We search for the biaxial strain in the (001) plane that brings the volume per atom of Mg4ZnCdO6 (Pm) to 10.33 Å³. The tolerance is 0.02 Å³. All runs use MACE-MPA-0 in MACE 0.3.16. Runs are possible only at -1, -0.5, 0, +0.5 and +1 %.

We start at 0 %. The result is 10.41 Å³.

The current value is too high. The next setting follows from physics, because stretching a crystal usually gives it more volume. We choose -0.5 %. It yields 10.34 Å³. This falls within the tolerance of the target value, 10.33 Å³. The search ends after two runs.